## Which strain along [010] under uniaxial stress brings HfO2 (P2_1/c) to the wanted volume per atom?

At which strain along [010] under uniaxial stress does the volume per atom of HfO2 (P2_1/c) come to 11.612 Å³, within 0.005 Å³? We run PBE calculations in VASP to find out. We restrict the search to -2, -1, 0, +1 and +2 %, since the setup allows runs at these settings only.

The first run, at 0 %, gives 11.670 Å³. The current value is too high, and stretching a crystal usually gives it more volume. The next run therefore uses -2 % and returns 11.613 Å³. This lies within the tolerance, and the search closes after two runs.